**Determination of the biaxial strain in the (10-10) plane that yields a prescribed density in Si4SnC5 (R3m)**

For Si4SnC5 (R3m), the biaxial strain in the (10-10) plane giving a density of 4.222 g/cm³ within 0.010 g/cm³ is searched for, using LDA as implemented in VASP. The settings considered here are restricted to -1.2, 0, +1.2 and +2.4 %.

At 0 %, a value of 4.300 g/cm³ is obtained.

It is known that stretching a crystal usually lowers its density. With the current value too high, the calculation was therefore repeated at +1.2 %, which yielded 4.218 g/cm³.

This lies within the tolerance, and the search was concluded after two runs.

An exact value of 4.222 g/cm³ would correspond, by interpolation between the runs, to roughly +1.14 %.